**A crystal of specified maximum gap near the Fermi level from point defects in crystals that contain oxygen**

Target: a maximum gap near the Fermi level of 1.42 eV within 0.10 eV, among 13 point defects in crystals that contain oxygen. Each candidate is calculated in turn with PBE in VASP 6.6.1.

Values of change in volume per atom for the candidates, taken from earlier calculations:

| candidate | crystal structure | defect | change in volume (%) |
|---|---|---|---|
| Si2SnO6 | C2 | Ga-doped, cell of 36 atoms | -0.697 |
| Zn3CdO4 | P-4m2 | La-doped, cell of 32 atoms | 2.355 |
| ScAlO3 | R3c | Si-doped, cell of 40 atoms | -0.713 |
| TiO2 | P4_2/mnm | Cl-doped, cell of 24 atoms | 5.407 |
| MgZnW2O8 | P2 | N-doped, cell of 24 atoms | 0.894 |
| HfO2 | P4_2/nmc | Si-doped, −3% biaxial strain in the (001) plane, cell of 24 atoms | -1.766 |
| ZnCdSn2O6 | R3 | Sb-doped, cell of 40 atoms | 1.060 |
| Zr3HfO8 | Amm2 | 6.25% N | 0.697 |
| Cu2O | Pn-3m | 6.25% Mg | 1.944 |
| TiGe2SnO6 | R3m | Nb-doped, cell of 40 atoms | 1.845 |
| AlGaO3 | Cm | N-doped, cell of 30 atoms | 0.768 |
| TiVO3 | R3c | Hf-doped, cell of 40 atoms | 1.525 |
| Zr2TiSiO8 | I-4m2 | Nb-doped, cell of 36 atoms | -0.707 |

Among point defects in crystals that contain oxygen, those with a larger change in volume per atom have mostly had a smaller maximum gap near the Fermi level in earlier results, and the choice of candidates follows this.

The search starts with Ga-doped Si2SnO6, whose maximum gap near the Fermi level comes out as 3.19 eV. Too high, hence a larger change in volume per atom. Hf-doped TiVO3, at 1.525 %, gives 0.33 eV. By a straight line through the last two results, the target lies at a change in volume per atom of about 0.678 %. Zr3HfO8 with 6.25% N (0.697 %) is nearest and yields 2.83 eV. A straight line through the last two results puts the target at a change in volume per atom of about 1.164 %. Of those left, Sb-doped ZnCdSn2O6 comes nearest (1.060 %) and gives 0.91 eV. Since the value is too low, the search moves to a smaller change in volume per atom: N-doped AlGaO3 (0.768 %), giving 1.46 eV. The result is within the tolerance, and this crystal is the one sought.